Which crystal, of 10 films with (101) faces that contain molybdenum, reaches a surface energy of 2.26 J/m², within 0.02 J/m²? Candidates are calculated singly with EAM in LAMMPS.

The table lists the mean nearest-neighbour distance of each candidate, taken from earlier calculations.

| candidate | crystal structure | film | mean nearest-neighbour distance (Å) |
|---|---|---|---|
| TiMo5(101) | P4/mmm | 6.0 Å | 2.708 |
| TiTa4Mo5(101) | P4/mmm | 9.4 Å | 2.744 |
| NiMo2(101) | I4/mcm | 3.7 Å | 2.531 |
| Ta2Mo5(101) | I4/mmm | 9.4 Å | 2.730 |
| CoMo2(101) | I4/mcm | 3.7 Å | 2.536 |
| Ta3WMo2(101) | P4/mmm | 9.1 Å | 2.747 |
| WMo8(101) | I4/mmm | 8.9 Å | 2.693 |
| W4Mo3(101) | I4/mmm | 9.3 Å | 2.711 |
| Ta5W4Mo(101) | P4/mmm | 12.6 Å | 2.756 |
| NiMo(101) | P4/nmm | 10.9 Å | 2.536 |

Earlier results for films with (101) faces that contain molybdenum suggest that a larger mean nearest-neighbour distance usually comes with a higher surface energy. The search uses this.

Starting with Ta3WMo2(101) gives 2.57 J/m². Since the value is too high, CoMo2(101) is tried next for its smaller mean nearest-neighbour distance of 2.536 Å. It gives 2.26 J/m². The result lies within the tolerance, so this is the crystal being sought.